Finding the share of Y replaced by Sc at which YSb (rock salt) reached the lattice parameter b we wanted

We wanted to find the share of Y replaced by Sc at which YSb (rock salt) had a lattice parameter b of 4.2390 Å, give or take 0.0100 Å. For that we ran PBE in VASP. Only the settings 0, 33.3, 66.7 and 100 % are admissible for the calculations.

To begin with we ran at 0 %, and the result was 4.3886 Å.

That first run, at the outermost setting, gave a value that was too high. Nothing lay past it, so we went the other way to 33.3 %, and the result was 4.3147 Å.

The linear estimate from the last two runs put the target at about 67 %, so we went to 66.7 %, the nearest available setting. That gave 4.2391 Å.

This was close enough to 4.2390 Å, so no further runs were needed.

Here are all the runs we just went through, in the order we did them.

```
share replaced (%)   b (Å)
0                   4.3886
33.3                4.3147
66.7                4.2391
```